At which strain along [001] under uniaxial stress does the minimum optical phonon frequency of TiW (Cmmm) come to 133.45 cm⁻¹, within 0.40 cm⁻¹? Calculations with PET-MAD-S 1.6 in UPET 0.3.1 answer this. Runs are available only at the following settings: 0, +1.2, +2.4 and +3.6 %.

The search starts at 0 %, which gives 141.06 cm⁻¹.

A first run at the edge of the range gave too high a value. There is nothing further out to try, so the search moves inward to +1.2 %, which yields 136.15 cm⁻¹.

Drawing a straight line through the last two results puts the target near +1.9 %. The closest setting on offer is +2.4 %, and it gives 133.41 cm⁻¹.

At +2.4 % the value is 133.41 cm⁻¹, which meets the target of 133.45 cm⁻¹. This took three runs in all.